**Screening crystals of two elements for a chosen density**

The task is to find which of 13 crystals of two elements has a density of 8.8 g/cm³, within 0.4 g/cm³. The density is calculated for one candidate at a time, with SCAN in VASP. The mean atomic mass is known for all candidates. The table lists it.

| candidate | mean atomic mass (u) |
|---|---|
| CdCu5 (P6/mmm) | 71.7 |
| LiCl (rock salt) | 21.2 |
| AlN (rock salt) | 20.5 |
| ZrSi (rock salt) | 59.7 |
| In2Te3 (Imm2) | 122.5 |
| PdSn (NiAs type) | 112.6 |
| SnS2 (Fd-3m) | 60.9 |
| TaNi (P4/nmm) | 119.8 |
| HfS2 (fluorite) | 80.9 |
| HfTi (P-3m1) | 113.2 |
| Co3Ir (P-6m2) | 92.3 |
| SrTl (CsCl type) | 146.0 |
| RhIr (P4/mmm) | 147.6 |

Within crystals of two elements, the density is mostly higher where the mean atomic mass is higher. This rule from earlier results directs the search. Co3Ir is calculated first. It gives 13.2 g/cm³. The value is above the target. The next candidate should have a lower mean atomic mass. ZrSi has 59.7 u, and it gives 5.1 g/cm³. The straight line through the last two results points to a mean atomic mass of about 74.6 u. The next candidate is CdCu5, at 71.7 u. Its value is 8.8 g/cm³. This is within the tolerance. This crystal is the one sought.